We have 10 crystals of space group P4/mmm, and we want the one whose effective hole mass comes to 0.437 mₑ, give or take 0.040 mₑ. Each candidate gets its own PBEsol calculation in VASP. Each candidate's minimum direct gap is already known from earlier calculations, and the table collects them:

<table>
<tr><th>candidate</th><th>minimum direct gap (eV)</th></tr>
<tr><td>CsNaSn2Cl6</td><td>0.5</td></tr>
<tr><td>CaTiAl2O6</td><td>0.9</td></tr>
<tr><td>Rb3I2Br</td><td>3.5</td></tr>
<tr><td>Ti2GeSnO6</td><td>1.4</td></tr>
<tr><td>RbBr2F</td><td>1.6</td></tr>
<tr><td>NaTlI2</td><td>2.3</td></tr>
<tr><td>Sc2AlGaN4</td><td>0.7</td></tr>
<tr><td>K3I2Br</td><td>3.5</td></tr>
<tr><td>Ba3Zr2SnO9</td><td>3.0</td></tr>
<tr><td>Cs3I2Br</td><td>3.9</td></tr>
</table>

Among crystals of space group P4/mmm, earlier results show that a larger minimum direct gap mostly comes with a larger effective hole mass. This guides which candidate we try next.

1. Starting with RbBr2F, the effective hole mass is 1.643 mₑ.
2. The result exceeds the target. The next choice, CsNaSn2Cl6, has a smaller minimum direct gap of 0.5 eV and gives 0.062 mₑ.
3. From the last two results, a straight line says we need a minimum direct gap of roughly 0.8 eV. Among the remaining crystals, CaTiAl2O6 is nearest with 0.9 eV. Its result is 0.605 mₑ.
4. A straight line through the last two results puts the target at a minimum direct gap of about 0.8 eV. Of the crystals left, Sc2AlGaN4 comes closest with 0.7 eV, and it gives 0.252 mₑ.

One thing to write down before we move on: this search finished without a hit. The rule we searched by and the numbers so far both point to a minimum direct gap between 0.7 eV and 0.9 eV, yet none of the candidates left untried has one in that range. Of everything we ran, CaTiAl2O6 came closest, at 0.605 mₑ.